Finding the strain along [111] under uniaxial stress that gives MgAl2O4 (spinel) its target mean nearest-neighbour distance

For MgAl2O4 (spinel), we are looking for the strain along [111] under uniaxial stress that gives a mean nearest-neighbour distance of 1.9168 Å within 0.0004 Å. Each run is a rigid-ion Morse calculation in LAMMPS 22 Jul 2025. Only -1.2, 0, +1.2 and +2.4 % are open to us as settings for the runs.

At −1.2 %, the starting point, the result is 1.9119 Å. Our current value is too low, and stretching a crystal usually moves its atoms apart. That tells us which side to search, so the next setting was 0 %, giving 1.9168 Å. This is close enough to the target of 1.9168 Å, and we stop after two runs.